To find the share of Cs replaced by K at which the mean nearest-neighbour distance of CsF (rock salt) comes to 2.859 Å (within 0.020 Å), I did a series of PBEsol calculations with the unnamed plane-wave code. The setup allows runs at 0, 25, 50, 75 and 100 %, but not at any other setting.

The run at 75 % came first, with 2.767 Å. The value was below the target, so I added a run at 50 % to see the direction. That gave 2.845 Å. This lands close enough to the target of 2.859 Å, and the search ended after two runs.